The target for TaCo3 (Cu3Au type) is a density of 12.484 g/cm³, within 0.030 g/cm³. The setting to find is the biaxial strain in the (110) plane, and PBEsol calculations in GPAW are used for it. Keep in mind that runs are restricted to -1.5, -0.75, 0, +0.75 and +1.5 %.

At -0.75 %, the result is 12.896 g/cm³.

So far the result is too high. We know that stretching a crystal usually lowers its density. That points to +0.75 %, which gives 12.635 g/cm³.

Drawing a straight line through the last two results gives roughly +1.62 %. The nearest setting we can use is +1.5 %, and it gives 12.503 g/cm³.

That is within the tolerance, so the search stops here.